### KLaHf2O6 (P4/mmm): matching a target mean nearest-neighbour distance by varying the pressure

We searched for the pressure that gave KLaHf2O6 (P4/mmm) a mean nearest-neighbour distance of 2.201 Å, within 0.001 Å. The calculations used PW91 in SIESTA. The answer had to come from runs at 0, 1.5, 3 and 6 GPa. Those were the only settings allowed.

First we tried 3 GPa. That gave 2.213 Å. Pressure usually brings the atoms closer together. The value so far was too high, so this fixed the side to search. We ran 6 GPa and obtained 2.201 Å. This was within the tolerance. The search stopped.